# Screening films with (001) faces that contain oxygen for a set value of electron affinity

Using r2SCAN in VASP 6.6.1, we calculate the electron affinity of 10 films with (001) faces that contain oxygen one by one until one reaches 3.939 eV within 0.200 eV. Before these calculations, all structures had been relaxed with PBE.

For each candidate, the band gap from earlier calculations is listed below.

```
candidate,crystal structure,film,band gap (eV)
VO2(001),rutile,4.3 Å,0.22
MgHf2O5(001),Cmcm,10.5 Å,4.15
HfGeO4(001),I4_1/a,7.9 Å,4.00
SnO2(001),Pbcn,5.3 Å,1.22
Na4IrO4(001),I4/m,4.8 Å,1.32
SiO2(001),–,"8 Å, Si at the surface",3.15
Ba2Sr3O5(001),–,"13 Å, Ba at the surface",1.62
Sr3Mn2O5(001),–,"13 Å, Mn at the surface",1.06
SrCO3(001),Pnma,12.7 Å,4.44
HfO2(001),I4_1/amd,13.2 Å,3.99
```

Among films with (001) faces that contain oxygen, a larger band gap has mostly gone with a smaller electron affinity in earlier results, and the choice follows this.

VO2(001) comes first and gives 5.131 eV. Above target. The next candidate, SnO2(001), has a larger band gap of 1.22 eV and gives 6.472 eV. With SnO2(001), the value moved away from the target despite the guide, so band gap does not account for everything. Further candidates follow. Since the value is too high, we pick SiO2(001), whose band gap is larger at 3.15 eV. The result is 4.053 eV. With the target, 3.939 eV, met, this is the crystal sought. The search ends after three runs.